Electron affinity of films with (11-20) faces that contain phosphorus: search for a set value

Question: which of the 9 films with (11-20) faces that contain phosphorus has an electron affinity of 3.794 eV, within 0.020 eV? The electron affinity is calculated with PBEsol in GPAW 26.7.0, one candidate at a time.

The table lists the band gap of each candidate as obtained in earlier calculations.

```
candidate,crystal structure,film,band gap (eV)
Ga3AsP2(11-20),P3m1,3.9 Å,1.77
GaP(11-20),wurtzite,7.7 Å,1.75
Zn2PI(11-20),R3m,8.1 Å,1.93
CdSnP2(11-20),P3m1,4.2 Å,1.53
AlBP2(11-20),R3m,8.8 Å,0.39
Cd2PI(11-20),P3m1,6.5 Å,1.56
HgP2(11-20),P6_3/mmc,4.9 Å,0.94
SrCd2SbP(11-20),P3m1,6.8 Å,0.44
AlGaInP3(11-20),P3m1,4.0 Å,1.98
```

The choice is guided by earlier results for films with (11-20) faces that contain phosphorus, in which those with a larger band gap mostly have a smaller electron affinity. For Ga3AsP2(11-20), the first candidate, the electron affinity is 3.634 eV. Since the last result is too low, the next candidate has a smaller band gap: CdSnP2(11-20), at 1.53 eV, giving 4.045 eV. Estimate (straight line, last two results): band gap of 1.68 eV. Remaining candidate closest to it: GaP(11-20), 1.75 eV. Result: 3.785 eV. This meets the target of 3.794 eV, so the search ends with this crystal.